Using UPET 0.3.1 with PET-OMAD-S, we calculate the volume per atom of one candidate at a time until one of the 12 crystals of four elements comes within 0.70 Å³ of 14.11 Å³. The table below lists the mean atomic mass of each candidate, which is already known.

| candidate | structure | mean atomic mass (u) |
|---|---|---|
| Sc4GeSnTe8 | C222 | 99.43 |
| CsPbIBr2 | P4/mmm | 125.36 |
| HfTaMoC3 | Imm2 | 81.90 |
| Ta2PN2Cl | Pc | 76.06 |
| Os2P2NCl | Pc | 81.98 |
| Al7InSb7As | Cm | 76.93 |
| YSc2AlN4 | I-4m2 | 32.73 |
| KNa2BN2 | I4/mmm | 20.65 |
| SiGeN2O | Cm | 28.95 |
| YGa2In3N6 | Amm2 | 54.74 |
| Ti2TaNbN4 | R3m | 53.20 |
| HfSiSnC | Pmm2 | 84.32 |

Earlier results for crystals of four elements suggest a trend: a higher mean atomic mass usually comes with a larger volume per atom. The choice of candidates follows this trend.

We start with HfSiSnC. Its volume per atom is 17.91 Å³. Too high. We therefore choose Ta2PN2Cl, with a lower mean atomic mass of 76.06 u, and obtain 13.95 Å³. So this crystal fits the target within the tolerance, and we stop here.